In this section, the pressure was sought at which the lattice parameter c of Si6Ge5C (P3m1) reached 18.627 Å to within 0.020 Å. The runs were made with PBE in GPAW. Only the settings 0, 2, 4 and 6 GPa were open to calculation.

The first run, at 6 GPa, gave 18.531 Å. The value obtained so far was too low. Since pressure usually shortens the lattice parameters, the next run used 2 GPa, which gave 18.748 Å.

A linear estimate from the last two runs placed the target near 4.2 GPa. The run was made at the nearest available setting, 4 GPa, and gave 18.634 Å. This lay within the tolerance of the target, and the search ended there after three runs.